Question: at which thickness of a film with (110) faces does the density of states near the Fermi level of Al4Co3Ru (P4/mmm) reach 1.053 states/eV per atom, within 0.040 states/eV per atom? Calculations with PBEsol in GPAW are used to answer it. Runs are available only at 4.1, 6.1, 8.1 and 10.1 Å.

The first run, at 8.1 Å, gives 0.888 states/eV per atom. Too low. With only one point the direction is unclear, so 10.1 Å was tried next, giving 0.745 states/eV per atom. Since the last step moved away from the target, the next run is at 4.1 Å, on the opposite side. Result: 1.568 states/eV per atom. The target lies between the results at 4.1 Å and 8.1 Å, so 6.1 Å, between the two, is next. It gives 1.025 states/eV per atom. That is within tolerance of the target, so the search stops here.